A search of crystals that contain gallium for a prescribed shear modulus

The target is a shear modulus of 26 GPa, with a tolerance of 2 GPa, and the candidates are 9 crystals that contain gallium. Their shear modulus is calculated individually with PET-OMat-S in UPET.

From earlier calculations, the formation energy of the candidates is as follows.

```
candidate,formation energy (eV/atom)
AlGa4AsP4 (Imm2),-0.43
Lu2Ga8Cu (P4/mmm),-0.37
AlGa5Sb6 (R3),-0.14
AlGaIn2As4 (P3m1),-0.29
Sc3GaInN5 (Cm),-1.09
Ga5InAs2P4 (Cm),-0.34
Al4GaAs5 (R3m),-0.45
AlGaIn4Sb6 (P3m1),-0.11
ScGa2N3 (P6_3mc),-0.86
```

For crystals that contain gallium, previous calculations indicate that the shear modulus is mostly lower where the formation energy is higher. The candidates are selected on this basis. Starting with Sc3GaInN5, one obtains 109 GPa. The result exceeds the target. The next candidate is therefore AlGa5Sb6, whose formation energy is higher at -0.14 eV/atom. Its result is 27 GPa. This crystal is therefore the one sought, and the search ends.